**Scandium vacancies: screening by defect formation energy**

The aim is to find which of 9 scandium vacancies has a defect formation energy of 2.31 eV, within 0.30 eV. The defect formation energy is calculated for one candidate at a time with r2SCAN in VASP.

Earlier calculations give the following values of outward shift of the neighbours for the candidates.

```
candidate,crystal structure,defect,mean outward shift of neighbours (Å)
Sc5Al3N8,C2/m,"Sc vacancy (site 2 of 3), cell of 31 atoms",0.1
ScIr2,cubic Laves,"Sc vacancy, cell of 23 atoms",0.0
Sc2GeTe4,I-4m2,"Sc vacancy (site 1 of 2), cell of 34 atoms",0.1
ScInN2,P3m1,"Sc vacancy (site 2 of 3), cell of 35 atoms",0.1
YSc2AlN4,C2/m,"Sc vacancy, cell of 31 atoms",0.2
ScAl2,cubic Laves,"Sc vacancy, cell of 23 atoms",0.0
Sc5AlN6,P2/m,"Sc vacancy (site 2 of 3), cell of 23 atoms",0.1
YSc4Al2N7,Cm,"Sc vacancy (site 4 of 4), cell of 41 atoms",0.2
MgSc7,P-6m2,"Sc vacancy (site 2 of 3), cell of 23 atoms",0.0
```

In selecting candidates, use was made of the observation that scandium vacancies with a larger outward shift of the neighbours mostly have a higher defect formation energy, according to earlier results. The search begins with the Sc vacancy in YSc2AlN4, which gives 9.16 eV. The value exceeds the target. The next candidate therefore has a smaller outward shift of the neighbours: the Sc vacancy in Sc5Al3N8, at 0.1 Å, which gives 9.17 eV. The result for the Sc vacancy in Sc5Al3N8 moved away from the target, contrary to the rule of thumb, so the outward shift of the neighbours does not alone determine the outcome. The search continues. Since the result is too high, the Sc vacancy in ScAl2 is chosen next for its smaller outward shift of the neighbours of 0.0 Å. Its calculated value is 2.51 eV. As the result lies within the tolerance, the search ended with this crystal.